Question: which of 9 crystals with the zinc-blende structure has a mean nearest-neighbour distance of 2.55 Å, within 0.01 Å? The mean nearest-neighbour distance is calculated with r2SCAN+D3(BJ)-ATM+SOC in the unnamed plane-wave code, one candidate at a time.

Already known for every candidate is its mean atomic mass:

```
candidate  mean atomic mass (u)
GaSb                         96
ZnSe                         72
ZnS                          49
AlSb                         74
ZnO                          41
InP                          73
InAs                         95
ZnTe                         96
InSb                        118
```

The choice uses a trend from earlier results for crystals with the zinc-blende structure: where the mean atomic mass is higher, the mean nearest-neighbour distance is mostly larger.

Starting with GaSb, the calculation gives 2.64 Å. The result is above the target. A lower mean atomic mass is needed, so InAs (95 u) comes next and gives 2.63 Å. Too high, so next a crystal with a lower mean atomic mass: AlSb, at 74 u. It gives 2.66 Å. Here the rule of thumb fails: AlSb moved the result away from the target. Mean atomic mass is not the whole story. The search goes on. Since the value is too high, the next candidate has a lower mean atomic mass: InP, with 73 u. Result: 2.55 Å. This is the crystal sought, and the search stops here after four runs.